We look for the pressure that gives LiInCuS3 (Imm2) a lattice parameter b of 4.454 Å, within 0.004 Å. Each run is a PBE calculation in GPAW 26.7.0. Runs were possible at a fixed set of settings only. These were 0, 1.5, 3, 4.5 and 6 GPa.

The search begins at 0 GPa, with a result of 4.506 Å.
The current value is too high. Here the physics helps, since pressure usually shortens the lattice parameters. The next setting is therefore 3 GPa. It gives 4.456 Å.
The target is reached, and the search ends after two runs.